Screening crystals of space group R3m for their minimum direct gap

We look among 10 crystals of space group R3m for one with a minimum direct gap of 0.45 eV, within 0.10 eV. The minimum direct gap is calculated with WC in GPAW, one candidate after another. The geometries entering these calculations come from an earlier relaxation with PBE.

For every candidate we already know the mean atomic mass, as given in the following table.

| candidate | mean atomic mass (u) |
|---|---|
| AlInAs2 | 73 |
| GaAlN2 | 31 |
| PbTiO3 | 61 |
| NaBiTeSe | 110 |
| ZnCdTe2 | 108 |
| KNbO3 | 36 |
| NaLaTeSe | 92 |
| CaTiO3 | 27 |
| Cd2SeS | 84 |
| LiYNCl | 36 |

The search is guided by a trend seen in earlier results for crystals of space group R3m, namely that those with a higher mean atomic mass mostly have a smaller minimum direct gap.

We begin with GaAlN2, whose minimum direct gap comes out at 2.56 eV.

This is too high, so the next candidate should have a higher mean atomic mass. We take Cd2SeS, with a mean atomic mass of 84 u, and obtain 0.46 eV.

The result agrees with the target within the tolerance, so the search ends with this crystal.